# Tuning the mean nearest-neighbour distance of BN (Fmm2) by biaxial strain in the (010) plane

The task is to find the biaxial strain in the (010) plane that brings the mean nearest-neighbour distance of BN (Fmm2) to 1.4702 Å within 0.0030 Å. To this end, calculations were performed with rev-vdW-DF2 in Quantum ESPRESSO. It should be noted that results can be obtained only at 0, +1.5, +3 and +4.5 %.

The initial run was made at 0 % and produced 1.4501 Å. The value obtained so far is too low. Since stretching a crystal usually moves its atoms apart, the next run was made at +3 %, which gives 1.4937 Å. A straight line through the last two runs reaches the target at about +1.4 %. The nearest available setting is +1.5 %, which gave 1.4719 Å. This lies within the tolerance of the target, and the search is concluded after three runs.